## Adjusting the strain along [1-100] under uniaxial stress to reach a target band gap in Ga4TeSe3 (P6_3mc)

At which strain along [1-100] under uniaxial stress does the band gap of Ga4TeSe3 (P6_3mc) reach 0.281 eV, within 0.009 eV? To answer this I ran calculations with LDA in SIESTA. As it stands, we can compute results at 0, +0.5, +1 and +1.5 % and at no other settings.

At +1.5 %, the first calculation gave 0.257 eV.

+1 % was tried next, because the first run, made at the end of the range of settings, gave a value that was too low and left candidates on one side only. It gave 0.302 eV.

The target of 0.281 eV falls between the results for the neighbouring settings +1 % and +1.5 %. Since neither result is within the tolerance, no setting qualifies. The best available is +1 %, with 0.302 eV, and a linear estimate between the two results gives about +1.23 %.